## Tuning the lattice parameter a of Mg2SeS (P3m1) by pressure

At which pressure does the lattice parameter a of Mg2SeS (P3m1) reach 4.028 Å, within 0.004 Å? Calculations with r2SCAN+D3(BJ) in GPAW answer this. The data set covers 0, 1, 2 and 4 GPa and no other settings.

First run: at 0 GPa, 4.104 Å. The value so far is too high. Since pressure usually shortens the lattice parameters, the next run uses 2 GPa. It gives 4.062 Å.

By a straight line through the last two points, the target lies at about 3.6 GPa. Nearest setting: 4 GPa. Result: 4.026 Å. That is within the tolerance. In total the search took three runs.